# Searching crystals of space group P4/nmm for a target volume per atom

The search covers 11 crystals of space group P4/nmm. The goal is a volume per atom within 0.7 Å³ of 33.7 Å³, computed with PBE in VASP for one candidate after another. The candidates and their known mean atomic masses:

| candidate | mean atomic mass (u) |
|---|---|
| ScF | 32.0 |
| La2O | 97.9 |
| BiTe | 168.3 |
| ReBr2 | 115.3 |
| Bi2Te2O | 137.8 |
| LaNbF2 | 67.5 |
| SnTe | 123.2 |
| Pt2Se | 156.4 |
| TiTa | 114.4 |
| ScGaS | 48.9 |
| Ga2AsP | 61.3 |

In earlier results on crystals of space group P4/nmm, the volume per atom was mostly larger for those with a higher mean atomic mass. This trend guides the choice.

The search starts with Pt2Se, which yields 18.9 Å³.

The result lies below the target. A crystal with a higher mean atomic mass comes next, BiTe (168.3 u), and gives 33.7 Å³.

That matches the target of 33.7 Å³, and the search among the crystals stops here.